Volume per atom of AlNi (CsCl type) as a function of strain along [110] under uniaxial stress

Calculations with PET-MAD-S 1.6 in UPET 0.3.1 are used to find a suitable strain along [110] under uniaxial stress for AlNi (CsCl type). The target is a volume per atom of 11.68 Å³. The tolerance is 0.01 Å³. Only the settings -2, -1, 0, +1 and +2 % are available for runs.

A first calculation is made at 0 %. It returns 11.73 Å³. The value so far is too high. Since stretching a crystal usually gives it more volume, the next setting is taken from the side this points to. That setting is -1 %. It gives 11.68 Å³. The result matches the target of 11.68 Å³ within the tolerance. No further runs are needed.